**Screening crystals that contain selenium by effective electron mass**

Looking among 12 crystals that contain selenium for an effective electron mass of 1.263 mₑ within 0.050 mₑ. Effective electron mass is calculated for one candidate at a time, with PBE in VASP.

Band gap for each candidate, from earlier calculations:

```
candidate	band gap (eV)
Zn4BeSe5 (I-4m2)	1.5
Sc2GeSe4 (I-4m2)	0.5
ZnBe3Se4 (P-43m)	2.8
Zn3CdTe2SeS (Pmm2)	0.7
Zn5TeSe3S (Imm2)	1.0
Li3PSe2S2 (P-42m)	1.9
Zn4TeSe2S (P3m1)	0.4
Ge8Sn4Te8Se3S (P3m1)	0.5
CdPbSeS (Cm)	1.3
Mg5MnTe4Se2 (Cm)	1.7
MgCd5Te5Se (Cm)	0.8
Rb3KSeS4 (R3m)	1.5
```

In earlier results for crystals that contain selenium, the effective electron mass is mostly larger when the band gap is larger. This is used to pick candidates. Zn3CdTe2SeS first: 0.082 mₑ. The result is too low, so Li3PSe2S2 follows, its band gap larger at 1.9 eV. Result 1.276 mₑ. It is within tolerance, so this is the crystal sought.